Searching crystals that contain arsenic for a target volume per atom

The target is a volume per atom of 22.0 Å³, with a tolerance of 0.6 Å³. There are 12 crystals that contain arsenic to choose from. Each volume per atom comes from a rev-vdW-DF2 calculation in VASP.

The mean atomic mass is already known for each candidate. It is listed below.

```
candidate           mean atomic mass (u)
Mn2AsP2 (P6_3/mmc)                    49
As2PCl (P3m1)                         54
BAs (zinc blende)                     43
SbAs3Se6 (Pmc2_1)                     82
Pb3As4P2Cl4 (P3m1)                    87
Pb3As4P2I4 (P3m1)                    115
InB2AsN2 (P3m1)                       40
Cd2Si2As3I3 (Cm)                      89
AsSI (Pnma)                           78
NiRhAs2Se6 (C2)                       79
ScNi6AsP3 (P-6m2)                     51
Ge2As2O5 (P-3m1)                      42
```

For crystals that contain arsenic, earlier data link mean atomic mass and volume per atom. A higher mean atomic mass mostly comes with a larger volume per atom. The search follows this link.

For BAs, the first candidate, the volume per atom is 13.9 Å³. The value is too low. The next crystal, NiRhAs2Se6, has a higher mean atomic mass of 79 u. The result is 21.8 Å³. This crystal is the one that was searched for.